# Setting the density of AgW3 (P2/m) by adjusting the biaxial strain in the (010) plane

The density of AgW3 (P2/m) should come to 16.00 g/cm³, within 0.03 g/cm³. Runs with EAM in LAMMPS 22 Jul 2025 search for the biaxial strain in the (010) plane that gives it. Runs are possible only at 0, +1, +2 and +3 %.

Starting at 0 % gives 16.46 g/cm³.
The value so far is too high. Since stretching a crystal usually lowers its density, the next run uses +1 %, which gives 16.28 g/cm³.
From the last two runs, a straight line points to about +2.6 %. Running at the nearest setting, +3 %, gives 15.94 g/cm³.
Since the results at +1 % and +3 % bracket the target, +2 % is tried next and gives 16.10 g/cm³.
Between the neighbouring settings +2 % and +3 % the result crosses the target 16.00 g/cm³, yet both miss the tolerance. +3 % is the closest, at 15.94 g/cm³, and a straight line between the two results meets the target at roughly +2.6 %.